### Finding the biaxial strain in the (001) plane that gives ZrHfSi2 (P2_1/m) the wanted volume per atom

At which biaxial strain in the (001) plane does the volume per atom of ZrHfSi2 (P2_1/m) reach 17.195 Å³, within 0.020 Å³? To answer this, we ran WC calculations in SIESTA. We only have calculations at -0.5, 0, +0.5 and +1 %, so those are the settings to choose from.

A first calculation at +1 % comes out at 17.307 Å³. So far the result is too high. We know that stretching a crystal usually gives it more volume, so the search moves to +0.5 %. That run gives 17.204 Å³. That is within the tolerance, so the search stops here.